Search over strain along [11-20] under uniaxial stress for a target volume per atom in Mg (hcp)

We have been determining, by calculation with EAM in LAMMPS, which strain along [11-20] under uniaxial stress gives Mg (hcp) a volume per atom of 22.92 Å³ to within 0.01 Å³. The set of settings we were able to run comprises 0, +0.75, +1.5 and +2.25 % and nothing else.

The search opened with a run at +2.25 %, which gave 22.96 Å³. The value obtained so far was too high, and since stretching a crystal usually gives it more volume, the search moved to +1.5 %, which gave 22.92 Å³. This lies within the tolerance, so the search ended here after two runs.